# Finding the biaxial strain in the (0001) plane at which GaAlN2 (P3m1) reaches a wanted density

We look for the biaxial strain in the (0001) plane at which GaAlN2 (P3m1) has a density of 4.669 g/cm³ (to within 0.005 g/cm³), using CHGNet 0.3.0 in the chgnet package. Runs can be performed at -1, -0.5, 0, +0.5 and +1 %, but not at any intermediate setting.

The first calculation, at 0 %, yields 4.642 g/cm³. Given that stretching a crystal usually lowers its density, we step from a result that is too low to -0.5 %. There we find 4.670 g/cm³. That result meets the target of 4.669 g/cm³ within the tolerance, and we stop after two runs. By interpolation, the setting for exactly 4.669 g/cm³ is close to -0.482 %.